Selecting a crystal from films with (001) faces by its ionisation energy

An ionisation energy of 4.4 eV, within 0.1 eV, is the target. The 14 candidates are films with (001) faces, and each is calculated individually with r2SCAN in VASP 6.6.1. The table below lists the band gap for each candidate. The values come from earlier calculations.

```
candidate      crystal structure              film  band gap (eV)
GaAs(001)                   Pa-3             3.5 Å           1.94
ZrO2(001)                 P2_1/c             7.8 Å           4.30
MgO(001)               rock salt             4.2 Å           4.01
CdCl2(001)                  Pnnm             9.7 Å           3.07
CaCl2(001)                  Pnnm            10.3 Å           5.73
BaCeO3(001)                 Pnma             9.3 Å           2.18
BaO(001)               rock salt            11.0 Å           2.47
Na2Be2O3(001)             P2_1/c            12.3 Å           3.67
SrZrO3(001)                 Pnma            11.5 Å           4.25
SiGeO4(001)              P-42_1m            16.8 Å           1.62
SnSe(001)              rock salt            12.0 Å           0.91
NaF(001)               rock salt            11.4 Å           6.66
Si(001)                     Ia-3  10.0 Å, H-capped           0.64
CsClO4(001)                F-43m             4.0 Å           6.40
```

Earlier results for films with (001) faces show that those with a larger band gap mostly have a higher ionisation energy. This guides the choice of candidates.

The first candidate is ZrO2(001). Its ionisation energy comes out as 7.4 eV. Since the result lies above the target, a crystal with a smaller band gap is taken next: Si(001), at 0.64 eV, which gives 4.4 eV. This value is within the tolerance. The search thus ends after two runs with this crystal.